We look for a maximum lasting d-shell moment of 0.041 μB, within 0.003 μB, among 9 crystals that contain germanium. Each candidate is calculated separately. The method is PBEsol+DMFT, the program w2dynamics 1.1.5 on the bands of Quantum ESPRESSO 7.5. The crystal structures were relaxed beforehand with HSE06. DMFT describes the paramagnet at 600 K. The table shows the maximum instantaneous d-shell moment for each candidate. These values come from earlier calculations.

<table>
<tr><th>candidate</th><th>structure</th><th>max. instantaneous moment of a d shell (μB)</th></tr>
<tr><td>ZrNiGe</td><td>half-Heusler</td><td>1.0</td></tr>
<tr><td>TiNiGe</td><td>half-Heusler</td><td>1.6</td></tr>
<tr><td>TiPtGe</td><td>half-Heusler</td><td>1.6</td></tr>
<tr><td>NbCoGe</td><td>half-Heusler</td><td>1.7</td></tr>
<tr><td>Zr4PdPt3Ge4</td><td>P-43m</td><td>0.8</td></tr>
<tr><td>TiGeN2O</td><td>Cc</td><td>1.3</td></tr>
<tr><td>TiGeP2O</td><td>Cc</td><td>1.4</td></tr>
<tr><td>ZrMnIrGe</td><td>F-43m</td><td>1.8</td></tr>
<tr><td>RuGe</td><td>P2_13</td><td>1.5</td></tr>
</table>

For crystals that contain germanium, earlier results link maximum instantaneous d-shell moment and maximum lasting d-shell moment. Where the maximum instantaneous d-shell moment is larger, the maximum lasting d-shell moment is mostly larger too. This helps us pick candidates.

We begin with TiGeN2O and obtain 0.000 μB.

The value is below the target. Next comes RuGe, whose maximum instantaneous d-shell moment is larger at 1.5 μB. The result is 0.081 μB.

Linear estimate puts the maximum instantaneous d-shell moment at about 1.4 μB, so TiGeP2O (1.4 μB) is next. It gives 0.000 μB.

The search is over, and it found nothing. By the results and the search rule, the maximum instantaneous d-shell moment of the wanted crystal should be between 1.4 μB and 1.5 μB. No untried candidate has a value there. The best result was that of RuGe, which gave 0.081 μB.